For Co3NiSi4 (R3), the biaxial strain in the (11-20) plane that gives an in-plane stress of 3.427 GPa, within 0.800 GPa, is sought here with PET-OMAD-S in UPET 0.3.1. The accessible settings are limited to -2, -1, +1 and +2 %, and no intermediate values can be run.

At -1 %, the first run gives -4.231 GPa.

At this stage the value is too low. Given that more stretching needs more tensile stress, +2 % is the setting to try next, and it gives 7.518 GPa.

Using a straight line through the last two runs, the estimate is about +1.0 %. The nearest setting, +1 %, yields 3.897 GPa.

That result lies within the tolerance, so the search stops here after three runs.